Matching a wanted minimum direct gap within crystals that contain lithium

Which of 10 crystals that contain lithium has a minimum direct gap of 2.10 eV, within 0.07 eV? The minimum direct gap is calculated for one candidate at a time with LDA in GPAW.

Known from earlier work, the mean nearest-neighbour distance of each candidate is shown below.

```
candidate                  mean nearest-neighbour distance (Å)
LiAlBr4 (Cmmm)                                           2.480
NaLiS (P4/nmm)                                           2.527
Li3Sb (P6_3/mmc)                                         2.639
Li2NbSbO6 (R-3)                                          1.957
LiTaO3 (R3c)                                             1.923
RbLiS (P4/nmm)                                           2.741
BaLiF3 (cubic perovskite)                                2.117
KLiS (P4/nmm)                                            2.686
NaLiSe (P4/nmm)                                          2.646
CsLiSe (P4/nmm)                                          2.913
```

Earlier results for crystals that contain lithium show that those with a larger mean nearest-neighbour distance mostly have a smaller minimum direct gap. This guides the choice among the candidates. The calculation for NaLiSe, the first candidate, gives 2.49 eV. The last value is too high. A larger mean nearest-neighbour distance points to RbLiS, at 2.741 Å, which gives 2.99 eV. Against the rule of thumb, RbLiS lies further from the target. Other factors than the mean nearest-neighbour distance play a part, and we go on. Since the value exceeds the target, CsLiSe follows, with a larger mean nearest-neighbour distance of 2.913 Å. It yields 2.15 eV. With a value this close to the target of 2.10 eV, this crystal is the answer, found after three runs.